At which thickness of a film with (110) faces does ScRu (CsCl type) have a mean nearest-neighbour distance of 2.7029 Å, within 0.0080 Å? This is determined with PET-MAD-S 1.6 calculations in UPET. The answer must come from runs at 4.5, 9.1, 13.6 and 18.2 Å, since these are the only settings that can be computed.

A first calculation at 18.2 Å yields 2.7313 Å. The first run already used a setting at the end of the range, and its value came out too high. That leaves only the settings on one side of it, so the next run uses 13.6 Å. It gives 2.7203 Å. Continuing in the same direction to 9.1 Å gives 2.6996 Å. The search ends at 9.1 Å: 2.6996 Å meets 2.7029 Å, after three runs.